Adjusting strain along [100] under uniaxial stress to reach a target transverse strain in Zr3HfN4 (C2/m)

Calculations at the SevenNet-l3i5 level in SevenNet 0.13.0 are used here to find at which strain along [100] under uniaxial stress the transverse strain of Zr3HfN4 (C2/m) equals 0.458 %, within 0.050 %. At present, the calculations can be carried out at -1.5, -0.75, +0.75 and +1.5 % only.

A first run at +0.75 % comes out at -0.230 %. So far the result is too low. It is known that a crystal that is stretched in one direction usually shrinks across it. Following this, the search moves to -1.5 % and obtains 0.472 %. The search is complete after two runs, since the value meets the tolerance. For exactly 0.458 %, the interpolated setting is about -1.455 %.